## Determination of the biaxial strain in the (001) plane that gives SnCl4 (P2/c) a specified volume per atom

Calculations with PBE+D3(BJ) in VASP are used to find the biaxial strain in the (001) plane at which the volume per atom of SnCl4 (P2/c) comes to 27.52 Å³, to within 0.05 Å³. Calculations are available only at 0, +0.8, +1.6 and +2.4 %.

At 0 %, the starting point, the calculation gives 27.21 Å³.
Stretching a crystal usually gives it more volume, as is known. As the value so far is too low, the search continues with +1.6 %, which produces 27.87 Å³.
On a linear estimate from the last two points, the target would be met at about +0.75 %. A run at +0.8 %, the nearest setting available, gives 27.55 Å³.
This satisfies the tolerance. The search therefore ends, having required three runs in total.

A complete list of the runs, in the order in which they were made, is given in the table below.

```
strain (%)	volume per atom (Å³)
0	27.21
1.6	27.87
0.8	27.55
```